This study searches 14 crystals of three elements for a density of 6.87 g/cm³ within 0.20 g/cm³. Each candidate is evaluated in turn with SevenNet-0 as implemented in SevenNet 0.13.0.

The candidates and their known values of the mean atomic mass are given in the following table.

```
candidate  structure  mean atomic mass (u)
BaCaO4          Cmmm                    40
SmB5P           P4mm                    34
ZrHfN2         P-6m2                    74
CeZrNi4        F-43m                    78
YFeSi         P4/nmm                    58
Si2GeP4       P2_1/m                    36
Zr3Si3N8        R-3m                    34
ScAlN2          Imma                    25
GeSn3Te4       Pm-3m                   117
Al2FeRu       P4/mmm                    53
LaGaO3          R-3c                    51
Ca2LiAl3        C2/m                    28
MnFe2Ni9       P-3m1                    58
Ba2ZnN2       I4/mmm                    74
```

Previous results for crystals of three elements reveal a positive correlation: those with a higher mean atomic mass mostly exhibit a higher density. This informs the order of evaluation.

We begin with Ca2LiAl3, for which the density is 2.11 g/cm³. With the value too low, a higher mean atomic mass is sought, and CeZrNi4 (78 u) is selected. It returns 8.78 g/cm³. As this exceeds the target, a crystal with a lower mean atomic mass is chosen next: MnFe2Ni9, with 58 u, which gives 8.64 g/cm³. With the value too high, a lower mean atomic mass is sought, and BaCaO4 (40 u) is selected. It returns 4.41 g/cm³. Joining the two most recent results with a straight line indicates a mean atomic mass of roughly 50 u. LaGaO3, at 51 u, is the closest remaining choice and returns 7.01 g/cm³. As this matches the target within the tolerance, the crystal sought has been found and the search terminates.